The question is which of 9 crystals of three elements has a mean nearest-neighbour distance of 2.0859 Å, within 0.0300 Å. The mean nearest-neighbour distance is calculated for one candidate at a time with PBEsol+D3(BJ) in Quantum ESPRESSO.

The following table lists the candidates together with the mean atomic mass of each, already known.

| candidate | mean atomic mass (u) |
|---|---|
| SiC2N4 (Pn-3m) | 15.4 |
| BaLiH3 (cubic perovskite) | 29.5 |
| CaCuO2 (P4/mmm) | 33.9 |
| AlPN2 (P-6m2) | 21.5 |
| Mg4Te3Se (Pmm2) | 69.9 |
| CdZnS2 (P-4m2) | 60.5 |
| SrGeO3 (cubic perovskite) | 41.6 |
| GaAlSb2 (P-4m2) | 85.1 |
| ZnCdTe2 (P-4m2) | 108.2 |

In earlier results for crystals of three elements, the mean atomic mass and the mean nearest-neighbour distance mostly rise together, a higher mean atomic mass corresponding to a larger mean nearest-neighbour distance. This trend directs the search. For Mg4Te3Se, the first candidate, the calculation gives 2.6517 Å. The value lies above the target. Choosing a lower mean atomic mass, the next candidate is BaLiH3 at 29.5 u, giving 2.1000 Å. The crystal thus meets the target of 2.0859 Å, and no further candidate is examined.